### Sheets that contain chlorine and their work functions: finding the one we needed

We had 13 sheets that contain chlorine and wanted one with a work function of 5.74 eV, give or take 0.07 eV. Each candidate took its own rev-vdW-DF2 calculation in VASP 6.6.1, one after the other. Earlier calculations had already given us the mean nearest-neighbour distance of all the candidates. They are listed here.

| candidate | form | mean nearest-neighbour distance (Å) |
|---|---|---|
| CoSnCl6 | 2 layers | 2.42 |
| TiClO | 2 layers | 2.13 |
| FeNiCl4 | 2 layers | 2.41 |
| NbBiCl | 4 layers | 2.71 |
| FeRuCl6 | single layer | 2.35 |
| MnFeCl4 | single layer | 2.48 |
| In2SbCl | 2 layers | 2.82 |
| VCl3 | single layer | 2.37 |
| FeCuCl4 | single layer | 2.39 |
| TiFeCl6 | single layer | 2.37 |
| FeClO | 2 layers | 2.05 |
| CdFeCl4 | 2 layers | 2.51 |
| CuCl2 | 5 layers | 2.29 |

The choice was guided by earlier results for sheets that contain chlorine, where those with a larger mean nearest-neighbour distance mostly had a smaller work function.

1. We started with In2SbCl, which gave 4.77 eV.
2. With the result below the target, we chose CdFeCl4, which had a smaller mean nearest-neighbour distance at 2.51 Å, and got 5.73 eV.

That matched 5.74 eV, which made this the crystal we had been after.